Searching crystals that contain indium for a target band gap

We look among 12 crystals that contain indium for one with a band gap of 1.926 eV, to within 0.100 eV. Each candidate is calculated separately with r2SCANh in VASP 6.6.1. Keep in mind that the geometries come from an earlier relaxation with LDA. The candidates and their known mean atomic mass are listed below.

```
candidate	structure	mean atomic mass (u)
InAlN2	P3m1	42
Ga5InAs3P3	P3m1	65
La2GaInO6	P4/mmm	56
GaInN2	P3m1	53
YAlIn2N4	P2/m	50
GaInAs2	P3m1	84
ScGaIn2O6	R3	44
Y3InN4	Cmmm	55
GaInP2	P3m1	62
AlGaIn2O6	R3	42
ScIn3O6	R3	49
Al3InN4	Cmmm	31
```

Among crystals that contain indium, a higher mean atomic mass has mostly gone with a smaller band gap in earlier results, and this guides which candidate to try next.

Starting with La2GaInO6, we obtain 2.872 eV. That is above the target, so the next candidate should have a higher mean atomic mass: Ga5InAs3P3, whose mean atomic mass is 65 u. It gives 1.192 eV. According to a straight line through the two most recent results, the target corresponds to a mean atomic mass of about 61 u. The candidate closest to this value is GaInP2, with 62 u, and it produces 1.849 eV. This crystal meets the target of 1.926 eV within the tolerance, so it is the one we were looking for, found after three runs.